**Search over biaxial strain in the (001) plane for a target density of states near the Fermi level in Mn3Fe2Ni5 (P4/mmm)**

The objective was a density of states near the Fermi level of 0.87 states/eV per atom (tolerance 0.01 states/eV per atom) for Mn3Fe2Ni5 (P4/mmm), adjusted through the biaxial strain in the (001) plane. Runs were done in VASP 6.6.1 with PBE. Runs were possible only at -0.75, 0, +0.75 and +1.5 %.

Run one was done at 0 % and gave 0.95 states/eV per atom. The result exceeded the target, and a single run did not show which way to go. A second run at +1.5 % gave 0.87 states/eV per atom. This satisfied the target value, 0.87 states/eV per atom, within the tolerance. The search was stopped after two runs.